## Which of the crystals that contain aluminium has the wanted effective electron mass

Which of 12 crystals that contain aluminium has an effective electron mass of 0.09 mₑ, within 0.02 mₑ? To find out, I calculated the effective electron mass with optB88-vdW in CP2K for one candidate after another. All structures come from an earlier relaxation with PBEsol, and I used them as they were. From earlier calculations I already have the minimum direct gap of every candidate. They are listed here:

```
candidate          minimum direct gap (eV)
Sc2AlIn2N5 (Imm2)                      1.5
Al7GaSb4As4 (Cm)                       0.5
AlGa4As3P2 (R3m)                       0.8
Al2GaAs3 (Imm2)                        1.4
Al3AsP2 (P3m1)                         2.5
YAlGa2N4 (R3m)                         1.4
KAlSiO4 (P6_3)                         4.6
Al2In3BN6 (Cm)                         1.0
Al5InAs6 (P31m)                        1.6
Al5InSb6 (P31m)                        1.0
Sc3Al2BN6 (Cm)                         2.5
Sc2AlN3 (I4/mmm)                       0.4
```

In my earlier results for crystals that contain aluminium, those with a larger minimum direct gap mostly also have a larger effective electron mass. I used this to guide the choice, but only within crystals that contain aluminium.

The search began with Al3AsP2, which gave an effective electron mass of 0.33 mₑ. That is too high, so I moved to a crystal with a smaller minimum direct gap: Al2GaAs3, at 1.4 eV. It gave 0.09 mₑ. That matches the target of 0.09 mₑ within the tolerance, which makes this crystal the one sought. The search took two runs.